This section seeks the biaxial strain in the (0001) plane that brings the strain normal to the plane of ZnCdSeS (P3m1) to 0.632 %, within 0.070 %. The calculations are done with PET-OMat-S in UPET. Only the settings -1, -0.5, +0.5 and +1 % were available for the runs.

First, +0.5 % is tried, giving −0.369 %. It is known that a crystal that is stretched in a plane usually gets thinner across it. With the present value too low, the next run therefore uses −1 %, which yields 0.659 %. Here the tolerance is met, and the search stops after two runs in total. Exactly 0.632 % would follow, by interpolation between the runs, at about −0.961 %.